Locating a wanted estimated Vickers hardness among crystals of two elements

Which of 16 crystals of two elements has an estimated Vickers hardness of 11.8 GPa, within 0.3 GPa? The estimated Vickers hardness is calculated with r2SCAN in VASP 6.6.1, one candidate at a time.

Earlier calculations provide the bulk modulus for every candidate, as listed in the table.

```
candidate   structure  bulk modulus (GPa)
Si13Ge             R3                  96
SiGe7           P-43m                  76
GaSb             R-3m                  51
Si7Sn              Pm                  87
SiGe7            Amm2                  69
Si7C            I-42m                 117
Si3Ge5           Amm2                  74
Si2Ge           I-4m2                  88
SiGe       I2_12_12_1                  85
Si5Sn            P3m1                  83
GeC          wurtzite                 189
Si5Ge            P3m1                  94
Si7C            P-4m2                 111
SiSn             P3m1                  64
InP          wurtzite                  68
InAs         wurtzite                  57
```

Earlier results for crystals of two elements show that those with a higher bulk modulus mostly have a higher estimated Vickers hardness. This guides the choice of the next candidate.

Starting with Si7C (I-42m), the calculation gives 12.8 GPa.

The result is too high. Turning to a lower bulk modulus, the next candidate is Si7C (P-4m2) (111 GPa), which gives 11.8 GPa.

The crystal therefore meets the condition, and no further candidates need to be checked.